We are looking for a crystal among 16 films with (11-20) faces with an ionisation energy of 6.49 eV, give or take 0.10 eV. Each candidate is calculated in turn with HSE06 in VASP 6.6.1. We relaxed the structures with r2SCAN first and then ran the calculations on them. Here is the band gap of each candidate, taken from earlier calculations.

```
candidate	crystal structure	film	band gap (eV)
GeSn4Te4Se(11-20)	R3m	8.7 Å	1.061
NaYbS2(11-20)	R-3m	3.9 Å	4.045
RbSrCO3F(11-20)	P-6m2	5.3 Å	4.961
Al4SbAsP2(11-20)	R3m	6.1 Å	0.735
ZnSiO3(11-20)	R3m	6.3 Å	4.562
MgCdAsCl(11-20)	P3m1	4.4 Å	2.139
Al3BiSbAs(11-20)	P3m1	4.3 Å	2.152
Al2PN(11-20)	R3m	3.5 Å	3.623
AlGeP(11-20)	P3m1	3.9 Å	1.629
Al4Sb3As(11-20)	R3m	10.7 Å	1.194
KBrO3(11-20)	R3m	8.9 Å	5.794
GaHgSbTe(11-20)	R3m	4.4 Å	1.840
Ge(11-20)	P6_3/mmc	10.0 Å, H-capped	1.731
Zn2TeSe(11-20)	R3m	4.1 Å	3.343
Ga4BSb2As3(11-20)	R3m	6.0 Å	0.546
Li5NCl2(11-20)	R-3m	3.6 Å	2.055
```

The choice is guided by a trend seen in earlier results for films with (11-20) faces: the ones with a larger band gap mostly have a higher ionisation energy.

1. We start with Al3BiSbAs(11-20), which gives 5.54 eV.
2. That is too low, so we pick a crystal with a larger band gap next: Al2PN(11-20), whose band gap is 3.623 eV. It gives 6.46 eV.

So this crystal matches within the tolerance, and the search stops here.